**Tuning the density of states near the Fermi level of Si4Ge3Sn2C3 (Cm) by biaxial strain in the (010) plane**

The task is to find the biaxial strain in the (010) plane at which the density of states near the Fermi level of Si4Ge3Sn2C3 (Cm) reaches 0.259 states/eV per atom, within 0.008 states/eV per atom. This is determined by calculations with PBEsol in VASP 6.6.1. Only the settings -2.4, -1.2, 0 and +2.4 % can be run.

The search starts at −1.2 %, with a result of 0.132 states/eV per atom. The result falls short of the target. A second run at +2.4 %, needed to establish the direction, yields 0.264 states/eV per atom. The deviation from the target is within the tolerance, which ends the search.